We want to find the strain along [11-20] under uniaxial stress at which HfSe2 (CdI2 type) has a density of 8.044 g/cm³, allowing 0.004 g/cm³ either way. Each run is a calculation with LDA in VASP. Runs are available at -1.5, -1, -0.5 and 0 % and at no other settings.

Starting at 0 %, the calculation returns 7.989 g/cm³. Our current value is too low. Because stretching a crystal usually lowers its density, the next run uses -1 %, and the result is 8.044 g/cm³. This lies within the tolerance, so we are done.